## Finding the biaxial strain in the (10-10) plane that gives GaInO3 (R32) a wanted mean nearest-neighbour distance

At what biaxial strain in the (10-10) plane does GaInO3 (R32) have a mean nearest-neighbour distance of 2.0240 Å, to within 0.0010 Å? I find out with calculations in the chgnet package, using CHGNet 0.3.0. I can only run calculations at the following settings: -2.25, -1.5, -0.75 and 0 %.

I start at −0.75 % and obtain 2.0429 Å. With the value too high at this point, I use the fact that stretching a crystal usually moves its atoms apart. Accordingly I run −1.5 % next, which gives 2.0340 Å. From the last two runs, a straight line points to about −2.34 %. At −2.25 %, the nearest available setting, the result is 2.0244 Å. So −2.25 % is the answer, with 2.0244 Å, reached in three runs.